**Matching a set density of states near the Fermi level within crystals of space group P-62m**

The task is to find, among 8 crystals of space group P-62m, the one with a density of states near the Fermi level of 1.245 states/eV per atom within 0.040 states/eV per atom. Calculations with PBE in ABINIT treat the candidates one by one. The calculations use crystal structures relaxed beforehand with another method, PBEsol. Each candidate comes with a known mean atomic mass, given below.

| candidate | mean atomic mass (u) |
|---|---|
| HfRuB | 96.8 |
| Sc6VTe2 | 64.0 |
| Sc6CoTe2 | 64.9 |
| HfCoB | 82.7 |
| Sc6NiTe2 | 64.8 |
| HfMnB | 81.4 |
| Sc6FeSb2 | 63.2 |
| HfFeB | 81.7 |

The search relies on a trend from earlier results for crystals of space group P-62m: where the mean atomic mass is higher, the density of states near the Fermi level is mostly lower. Starting with HfRuB, the search obtains 0.248 states/eV per atom. The value is too low, so Sc6CoTe2, with a lower mean atomic mass of 64.9 u, comes next and gives 1.235 states/eV per atom. With this match, the search concludes after two runs.